Among 10 crystals that contain nitrogen, one with a minimum direct gap of 4.708 eV, to within 0.100 eV, is sought. Each candidate is calculated in turn with mBJ in VASP 6.6.1. Geometries were taken from a prior relaxation with PBE. The candidates and their known mean atomic masses are:

```
candidate	mean atomic mass (u)
Zr3Si3N8 (R-3m)	33.6
Sc2AlGa2N5 (I4mm)	32.6
ScInN2 (P3m1)	46.9
InN (wurtzite)	64.4
Al2InN3 (P-3m1)	35.1
Y2C2N4O (C2/c)	30.4
Y2ScInN4 (R3m)	49.2
Ge2SiN4 (R3m)	32.8
Al5GaN6 (P3m1)	24.1
Si3N4 (P6_3/m)	20.0
```

Earlier data on crystals that contain nitrogen show that the minimum direct gap is mostly smaller where the mean atomic mass is higher. This holds for crystals that contain nitrogen and directs the search.

A first calculation for Sc2AlGa2N5 yields 1.365 eV.

The result falls short of the target. Si3N4, whose mean atomic mass is lower at 20.0 u, follows and gives 5.818 eV.

A straight line through the last two points suggests a mean atomic mass of about 23.1 u, so Al5GaN6 (P3m1), with 24.1 u, is next. It gives 4.333 eV.

The results so far and the rule guiding the search place the wanted crystal at a mean atomic mass between 20.0 u and 24.1 u. No untried candidate falls in this range. The closest result was that of Al5GaN6 (P3m1), at 4.333 eV.